Which of 9 crystals of space group R3m has a mean nearest-neighbour distance of 2.404 Å, within 0.030 Å? Candidates were calculated one at a time using PBEsol in VASP.

The mean atomic mass of each candidate was already known and is listed below.

\begin{tabular}{lr}
\hline
candidate & mean atomic mass (u) \\
\hline
ZnPtAs2 & 102.6 \\
MgScGa3CdO8 & 37.1 \\
BaHfPt2Bi2 & 187.3 \\
Cd2PCl & 72.8 \\
Al4Ag3 & 61.6 \\
Ta2NbVC3 & 77.4 \\
Ga5SbAs4 & 77.0 \\
In2B3N5 & 33.2 \\
Si3Sn & 50.7 \\
\hline
\end{tabular}

The choice was guided by earlier results for crystals of space group R3m, among which a higher mean atomic mass mostly went with a larger mean nearest-neighbour distance.

The first candidate was Al4Ag3, with a mean nearest-neighbour distance of 2.745 Å.

Since the value exceeded the target, In2B3N5 was chosen for its lower mean atomic mass of 33.2 u. The result was 1.683 Å.

Drawing a straight line through the last two points gave a mean atomic mass of about 52.5 u. Si3Sn, with 50.7 u, was nearest among those left and yielded 2.411 Å.

This crystal fulfilled the target, 2.404 Å, and the search ended after three runs.